## Results of the electron affinity search over films that contain arsenic

Here is the search for an electron affinity of 3.93 eV, within 0.02 eV, among 9 films that contain arsenic. Each candidate was calculated in turn with PBE in VASP. These calculations start from structures that had already been relaxed with r2SCAN. Here is the band gap for each candidate, taken from earlier calculations:

| candidate | crystal structure | film | band gap (eV) |
|---|---|---|---|
| CdGeAs2(110) | I-42d | 12.6 Å | 0.7 |
| GaAs(10-10) | wurtzite | 13.7 Å | 0.8 |
| AlGaAsP(010) | Cm | 5.9 Å | 0.4 |
| Ga3In3Sb2As4(010) | Cm | 19.2 Å | 0.3 |
| Al2GaAs3(100) | Imm2 | 12.1 Å | 1.0 |
| AlGa3As2P2(010) | Cm | 9.8 Å | 0.9 |
| InAs(110) | zinc blende | 12.9 Å | 0.6 |
| Tl3AsSe2S(010) | Cm | 9.6 Å | 1.3 |
| In3SbAsP(100) | Imm2 | 8.7 Å | 0.6 |

Among films that contain arsenic, a larger band gap has mostly gone with a smaller electron affinity in earlier results. That steered which candidate I picked next.

1. The first candidate was AlGaAsP(010), and its electron affinity came out as 4.92 eV.
2. That is too high, so the next candidate needed a larger band gap: Tl3AsSe2S(010), with 1.3 eV. It gave 3.29 eV.
3. A linear estimate from the last two results gives a band gap of about 0.9 eV. The nearest candidate still left was AlGa3As2P2(010) (0.9 eV), which gave 4.30 eV.
4. Going by a straight line through the last two results, a band gap of about 1.0 eV should hit the target. That made Al2GaAs3(100), with 1.0 eV, the next choice, and it gave 4.14 eV.

Unfortunately, the search ended without finding it. What the results and the search rule point to is a band gap between 1.0 eV and 1.3 eV, and there is no untested candidate left in that range. The closest value was that of Al2GaAs3(100), at 4.14 eV.